Our aim is a density of 4.825 g/cm³ for MoO3 (Cmcm), within 0.020 g/cm³, by choosing the pressure. We find the right setting through rev-vdW-DF2 calculations done with VASP 6.6.1. We are restricted here to a fixed set of settings, namely 0, 1, 2 and 4 GPa.

Our starting point is 0 GPa. There the result is 4.697 g/cm³. The result is too low. Physics helps with the next choice here: pressure raises the density. Following this, we move to 1 GPa, which gives 4.836 g/cm³.

The result is within the tolerance of the target value, so no further runs are needed. In total the search took two runs. Between the runs, a value of exactly 4.825 g/cm³ would be expected at roughly 0.92 GPa.